For TiAg (P4/nmm), the uniaxial stress depends on the strain along [100] under uniaxial stress. We look for the setting that gives 1.1 GPa, within 0.2 GPa, using TPSS in VASP. The available settings are limited to -1.5, -0.75, +0.75 and +1.5 %. Other settings cannot be computed.

The search begins at −1.5 %, and this run gives −2.6 GPa.

Here the result is too low. Since more stretching needs more tensile stress, we can tell where to look rather than guess. The next run uses −0.75 %, and it yields −1.3 GPa.

Drawing a straight line through the last two results, we expect the target near +0.63 %. We run at +0.75 %, the closest setting available, and obtain 1.2 GPa.

This meets the target of 1.1 GPa within the tolerance. The search took three runs.